**Targeting a given linear thermal expansion coefficient at 300 K within crystals of space group R3 that contain silicon**

Among 10 crystals of space group R3 that contain silicon, a crystal with a linear thermal expansion coefficient at 300 K of 10.39 ×10⁻⁶/K, within 0.50 ×10⁻⁶/K, was sought. The linear thermal expansion coefficient at 300 K was calculated for one candidate at a time with PET-OMAD-S in UPET 0.3.1. The shear modulus of each candidate, taken from earlier calculations, is listed below.

```
candidate      shear modulus (GPa)
Co3NiSi4                       110
Sr3Ga3SiGe2H3                   35
Co3PdSi4                        90
Co4Si3Ge                       109
Co3PtSi4                        83
Ni4Si3Ge                        35
Sr3Ga3Si2GeH3                   37
Ru4Si3Ge                        86
Mg2SiGeO6                      108
Ba3Al3Si2GeH3                   37
```

Among crystals of space group R3 that contain silicon, a higher shear modulus has mostly gone with a smaller linear thermal expansion coefficient at 300 K in earlier results, and the selection was made accordingly.

1. Starting with Ru4Si3Ge, the linear thermal expansion coefficient at 300 K comes out as 5.36 ×10⁻⁶/K.
2. Too low. Moving to a lower shear modulus, the next candidate is Ba3Al3Si2GeH3 (37 GPa), which yields 13.91 ×10⁻⁶/K.
3. To lower the result, a candidate with a higher shear modulus was selected: Co3PtSi4, with 83 GPa. It gives 9.99 ×10⁻⁶/K.

The result matches the target of 10.39 ×10⁻⁶/K within the tolerance, so this is the crystal sought.